Here the aim is to find, among 11 films with (110) faces, one with an ionisation energy of 4.713 eV, within 0.070 eV. The calculations use PBE in VASP 6.6.1 and cover one candidate at a time. For each candidate, the band gap is already known from earlier calculations. The following table gives these values.

| candidate | crystal structure | film | band gap (eV) |
|---|---|---|---|
| Y2Si2SO6(110) | – | 11 Å, S at the surface | 4.21 |
| In2SbAs(110) | – | 9 Å, Sb at the surface | 0.56 |
| InAlN2(110) | I-42d | 5.0 Å | 0.64 |
| SiGeSn2(110) | C2/m | 12.2 Å, H-capped | 0.77 |
| KNaCl2(110) | – | 9 Å, Na at the surface | 4.04 |
| InP(110) | – | 8 Å, P at the surface | 1.22 |
| LiBO2(110) | I-42d | 6.0 Å | 5.35 |
| NaS2(110) | I-42d | 6.9 Å | 1.99 |
| Na2Se(110) | antifluorite | 19.3 Å | 1.91 |
| GaP(110) | zinc blende | 7.8 Å | 1.30 |
| TlAs(110) | – | 9 Å, As at the surface | 0.27 |

Earlier results for films with (110) faces show that those with a larger band gap mostly have a higher ionisation energy. This guides the choice. The search starts with KNaCl2(110). It gives 6.339 eV. Since this is too high, In2SbAs(110) is chosen next. Its band gap, 0.56 eV, is smaller. It gives 4.474 eV. A straight line through the last two results puts the target at a band gap of about 1.01 eV. Of the candidates left, InP(110) comes nearest, at 1.22 eV. It gives 5.237 eV. By a linear estimate, the target needs a band gap of about 0.77 eV. Among the remaining crystals, SiGeSn2(110) is closest (0.77 eV). It gives 4.752 eV. That matches the target. No further crystal needs to be checked.